## Screening crystals that contain aluminium for a given formation energy

Among 9 crystals that contain aluminium, which has a formation energy of −2.79 eV/atom, within 0.05 eV/atom? To find out, we calculated the formation energy of one candidate at a time with r2SCAN in the unnamed plane-wave code.

For each candidate, the volume per atom is already known from earlier calculations, as listed below.

<table>
<tr><th>candidate</th><th>volume per atom (Å³)</th></tr>
<tr><td>LuAl2BiO6 (P4/mmm)</td><td>10.2</td></tr>
<tr><td>AlGa7N8 (Cm)</td><td>11.3</td></tr>
<tr><td>AlCo2Ge2 (P-3m1)</td><td>13.2</td></tr>
<tr><td>AlB5As2P4 (Cm)</td><td>13.7</td></tr>
<tr><td>Al5Ni (I4/mcm)</td><td>15.5</td></tr>
<tr><td>Al2GaAsP2 (Cm)</td><td>21.2</td></tr>
<tr><td>Al2GaIn (Pm)</td><td>19.2</td></tr>
<tr><td>AlNi2Cu3O6 (C2/m)</td><td>10.2</td></tr>
<tr><td>AlIn5N6 (Pmm2)</td><td>14.6</td></tr>
</table>

Earlier results for crystals that contain aluminium show that those with a larger volume per atom mostly have a higher formation energy. We use this to guide the choice of candidates.

The first candidate is AlGa7N8, whose formation energy comes out as −0.77 eV/atom. Since the result is too high, we moved to a smaller volume per atom and calculated LuAl2BiO6 (10.2 Å³), obtaining −2.79 eV/atom. This crystal is the one we were looking for, and the search ends here.